### Pressure required for a given band gap in TiSnS4 (P3m1)

Calculations with PBE+D3(BJ) in VASP locate the pressure that brings the band gap of TiSnS4 (P3m1) to 0.324 eV, within 0.010 eV. The runs are restricted to 0, 0.5, 1, 1.5 and 2 GPa.

At 0 GPa the result is 0.377 eV. A value above the target at the outermost setting leaves settings on one side only. The next, 1 GPa, yields 0.272 eV. A linear estimate places the target at about 0.50 GPa. The run at the nearest setting, 0.5 GPa, yields 0.324 eV. This is within the tolerance of the target, and the search ends.